Screening of crystals that contain beryllium for a prescribed formation energy

Among 10 crystals that contain beryllium, one with a formation energy of -1.28 eV/atom within 0.04 eV/atom is searched for. Each candidate is calculated in turn with r2SCAN+D3(BJ) using VASP. Values of mean nearest-neighbour distance already calculated for the candidates are collected in the following table.

```
candidate  structure  mean nearest-neighbour distance (Å)
BeCu3Te4       P-43m                                2.447
Be2IBr3           Cm                                2.228
BeS        NiAs type                                2.299
BeCl2           Ibam                                2.026
BeCl2       fluorite                                2.577
Be4IBr6Cl         Pm                                2.168
BeCl2      CdI2 type                                2.251
Be2BrCl3          Cm                                2.053
BeBr2           Ibam                                2.189
La2Be3P4       P-6m2                                2.290
```

In choosing among the candidates, use is made of the observation that, for crystals that contain beryllium, a larger mean nearest-neighbour distance mostly goes with a higher formation energy.

First, Be2BrCl3 is calculated. Its formation energy is -1.56 eV/atom. The result is too low. Be4IBr6Cl, whose mean nearest-neighbour distance is larger at 2.168 Å, follows and gives -1.30 eV/atom. This matches -1.28 eV/atom within the tolerance, so the search is concluded with this crystal.